Among 9 crystals of space group Pnma, we look for one with an effective hole mass of 1.55 mₑ, to within 0.08 mₑ. Candidates are calculated one after another with r2SCAN in VASP. For each candidate, the minimum direct gap is already available from previous calculations:

| candidate | minimum direct gap (eV) |
|---|---|
| CsPbBr3 | 3.394 |
| Al2SiO5 | 6.139 |
| CsBaI3 | 4.184 |
| CaF2 | 8.667 |
| CsSnBr3 | 2.934 |
| SnS | 1.488 |
| LaLuSe3 | 2.240 |
| Ca2SiO4 | 4.882 |
| KBaI3 | 4.561 |

For crystals of space group Pnma, earlier results indicate that the effective hole mass is mostly larger where the minimum direct gap is larger. The choice of candidates follows this trend.

We start with LaLuSe3. The result is 0.42 mₑ. To raise the result, Ca2SiO4 is taken next, with a larger minimum direct gap of 4.882 eV. It gives 3.39 mₑ. From the last two results, a straight line places the target near a minimum direct gap of 3.245 eV. Nearest among those left: CsPbBr3 (3.394 eV). Result: 1.57 mₑ. This is the crystal that was looked for. The search took three runs.